Which of 10 crystals of four elements has a volume per atom of 21.64 Å³, within 0.60 Å³? We calculate the volume per atom one candidate at a time with rev-vdW-DF2 in CP2K. We start from the mean atomic mass of each candidate, already available and shown below.

```json
[
  {"candidate": "SiGe4PbN8 (C2/m)", "mean atomic mass (u)": 46},
  {"candidate": "ZrMoTeS3 (P3m1)", "mean atomic mass (u)": 68},
  {"candidate": "TaMoSe2S2 (P3m1)", "mean atomic mass (u)": 83},
  {"candidate": "In3GeSbSe7 (P3m1)", "mean atomic mass (u)": 91},
  {"candidate": "Cs2PdI2Br4 (I4/mmm)", "mean atomic mass (u)": 105},
  {"candidate": "ScGeSbTe4 (R3m)", "mean atomic mass (u)": 107},
  {"candidate": "AlGa2AsP2 (C222_1)", "mean atomic mass (u)": 51},
  {"candidate": "GeBi2Sb2Te7 (P3m1)", "mean atomic mass (u)": 136},
  {"candidate": "HfMoTe3S (P3m1)", "mean atomic mass (u)": 115},
  {"candidate": "ZrSi2Te8C (P3m1)", "mean atomic mass (u)": 98}
]
```

Earlier results for crystals of four elements show that those with a higher mean atomic mass mostly have a larger volume per atom. This guides the choice of candidates.

The first candidate is Cs2PdI2Br4, and its volume per atom comes out as 35.70 Å³.

Too high. The next choice is ZrMoTeS3, whose mean atomic mass of 68 u is lower, and its result is 21.63 Å³.

This crystal falls within the tolerance and is therefore the match. The search took two runs.